The share of Pt replaced by Pd required for a set density in Pt (fcc)

Which share of Pt replaced by Pd gives Pt (fcc) a density of 18.3 g/cm³, to within 0.5 g/cm³? Calculations with PET-OMAD-S in UPET are used to find out. Consider only 0, 25, 50, 75 and 100 %, since runs at any other setting are not possible here.

A first calculation at 100 % gives 12.2 g/cm³.
The first value is too low, and it was obtained at an end of the range. Only one direction is left. Setting 50 % gives 17.0 g/cm³.
Drawing a straight line through the last two results puts the target near 36 %. The closest setting available is 25 %. It gives 19.4 g/cm³.
The search ends without a setting that meets the target 18.3 g/cm³. The results for the neighbouring settings 25 % and 50 % bracket it, yet both lie outside the tolerance. Setting 25 % comes closest, with 19.4 g/cm³. By linear interpolation, the target would be reached at about 36 %.

All runs are tabulated below in the order performed.

```
share replaced (%)  density (g/cm³)
100                            12.2
50                             17.0
25                             19.4
```